Which of these 12 crystals of four elements has an electronic permittivity of 5.57, within 0.20? To find out, we calculate the electronic permittivity candidate by candidate, with PBE in VASP.

Earlier calculations provide the band gap of every candidate, which we collect here.

| candidate | band gap (eV) |
|---|---|
| KNaZn2F6 (Fm-3m) | 3.43 |
| Hf2TiGeO8 (Pmmm) | 1.68 |
| Zr2TiSnO8 (I-4m2) | 3.34 |
| HfSiN2O (P2_1) | 3.63 |
| CdHOF (P6_3mc) | 2.16 |
| SrTi2PbO6 (Fm-3m) | 1.88 |
| Na4SeSO8 (F222) | 3.52 |
| YGaH2O4 (Pm) | 3.14 |
| NaLaTi2O6 (P4/mmm) | 1.93 |
| Mg2Zn2TeSe3 (Fmm2) | 1.53 |
| Zr2TiSiO8 (I-4m2) | 3.50 |
| MgAlInO4 (R3m) | 2.47 |

Earlier results for crystals of four elements show that those with a larger band gap mostly have a lower electronic permittivity. We use this to guide the choice of candidates. For CdHOF, the first crystal we calculate, the electronic permittivity is 2.86. Since the value is too low, the next candidate should have a smaller band gap. We take Mg2Zn2TeSe3, with 1.53 eV, which gives 6.22. From a linear estimate based on the last two runs, the target should lie at a band gap near 1.65 eV. The closest candidate left is Hf2TiGeO8, with 1.68 eV. Its result is 5.46. Since this falls within the tolerance, this crystal is the answer, found after three runs.